## Dependence of the density of Fe7Co (P2/m) on biaxial strain in the (100) plane

The aim is to find the biaxial strain in the (100) plane at which Fe7Co (P2/m) has a density of 8.10 g/cm³ within 0.01 g/cm³, using MEAM calculations in LAMMPS 22 Jul 2025. Runs are available only at -0.8, 0, +0.8 and +1.6 %.

We begin at 0 % and obtain 8.01 g/cm³.

The current value is too low, and stretching a crystal usually lowers its density. This points to -0.8 % as the next setting. It gives 8.10 g/cm³.

The search is complete after two runs, since this value is within the tolerance.